Using PBEsol in Quantum ESPRESSO 7.5, we search for the pressure that gives Mg (hcp) a density of 1.82 g/cm³, within 0.01 g/cm³. The settings available for the runs were 0, 0.5, 1 and 2 GPa, and no others.

We start at 0 GPa, which gives 1.80 g/cm³.

The value so far is too low. Since pressure raises the density, the next setting should lie on the side that corrects this, so we try 1 GPa, which gives 1.84 g/cm³.

A straight line through the last two runs reaches the target at about 0.50 GPa. The nearest available setting is 0.5 GPa, which gives 1.82 g/cm³.

The result is within the tolerance, so the search is complete after three runs in total.